Target: a volume per atom of 13.86 Å³ for WMoO6 (Cmm2), within 0.04 Å³, reached by adjusting the pressure. Each run is a PBE calculation in VASP 6.6.1. Runs can be performed at the following settings only: 0, 3, 6 and 9 GPa.

The first run is made at 0 GPa. Result: 14.42 Å³. So far the result is too high. It is known that pressure lowers the volume per atom. The next setting was therefore 3 GPa, which gave 14.10 Å³.

A linear estimate from the last two runs puts the target near 5.2 GPa. The closest setting available is 6 GPa, which gives 13.84 Å³. With this, the target of 13.86 Å³ is matched within the tolerance. The search ends here.